## Screening crystals of space group C2/c for a target band gap

Goal: a band gap of 4.04 eV, within 0.20 eV, among 14 crystals of space group C2/c. Method r2SCAN, program VASP, one crystal per run. Crystal structures were relaxed with PBE before these calculations. Mean atomic mass of each candidate, already known:

```
candidate,mean atomic mass (u)
CdNiSi2O6,32.33
ZnH2SeO5,25.15
GeO2,34.88
SiO2,20.03
BiSbO4,65.79
HfTaMoC3,81.90
NaInSi2O6,29.00
Ta2O5,63.13
KSbS2,56.24
Ru2Mo,99.36
AuSbS2,95.71
CO2,14.67
Hf2TiN3,74.48
Zr2HfCN2,66.83
```

Previous results for crystals of space group C2/c: higher mean atomic mass, mostly smaller band gap. Used to order the candidates.

HfTaMoC3 first. Result 0.00 eV. To bring the result up, CdNiSi2O6 is calculated next, with a lower mean atomic mass of 32.33 u. It gives 2.68 eV. This is too low, so the next candidate has a lower mean atomic mass: CO2, with 14.67 u. It gives 7.61 eV. Linear estimate puts the mean atomic mass at about 27.46 u, so NaInSi2O6 (29.00 u) is next. It gives 4.15 eV. That meets the target of 4.04 eV, so this crystal is the one looked for. Stopped after four runs.